Among 16 crystals of space group Pmm2, one with a maximum zone-centre phonon frequency without LO shift of 619.2 cm⁻¹ within 10.0 cm⁻¹ is the goal. We compute the maximum zone-centre phonon frequency without LO shift candidate by candidate with PET-MAD-S 1.6 in UPET.

Each candidate's mean atomic mass is known in advance, as the following table shows.

```
candidate	mean atomic mass (u)
Cd4SeS3	78.10
Mg2Cd4Te5Se	101.27
Ta3Nb3Al2	109.44
LaPt2SiGe	125.96
AlGa5As4P2	61.44
ZrVSiGe	60.72
TiNbN2	42.20
ZrNb3Si4	60.29
GeSn2Pb	129.31
BaLaAl2Ge2	79.24
Al3Ga3AsP5	43.33
HfTaNb2Si4	82.20
GaAl3N4	25.84
Ti2NbWSi4	60.60
Ba2Li2AsP	65.74
Al4As3P	45.46
```

Earlier results indicate that, within crystals of space group Pmm2, the maximum zone-centre phonon frequency without LO shift is mostly lower where the mean atomic mass is higher. This trend guides the selection.

For the first candidate, Ba2Li2AsP, the calculation gives 362.4 cm⁻¹.

To raise the result, the next candidate is GaAl3N4, whose mean atomic mass of 25.84 u is lower. It gives 760.9 cm⁻¹.

A linear estimate calls for a mean atomic mass of about 40.03 u. The nearest candidate still untried is TiNbN2, at 42.20 u, and its result is 622.9 cm⁻¹.

This crystal fits the target of 619.2 cm⁻¹, and the search concludes after three runs in total.